**Search over share of Zr replaced by Hf for a chosen band gap of BaZrS3 (Pnma)**

This search determined the share of Zr replaced by Hf at which the band gap of BaZrS3 (Pnma) equalled 1.375 eV within 0.008 eV, using r2SCAN in VASP. Only the settings 0, 25, 50, 75 and 100 % were open to calculation.

At 50 %, the starting point, the result was 1.447 eV. The result exceeded the target, but one run alone did not indicate the direction. A second run at 100 % gave 1.573 eV. A straight line through the last two runs reached the target at about 21 %. The nearest available setting, 25 %, gave 1.394 eV. The change was in the right direction but too small. A run further along, at 0 %, gave 1.354 eV. 0 % and 25 % were neighbouring settings, and the target of 1.375 eV lay between their results, but neither result was within the tolerance. The closer one came from 25 %, with 1.394 eV. A straight line between the two results reached 1.375 eV at about 13 %.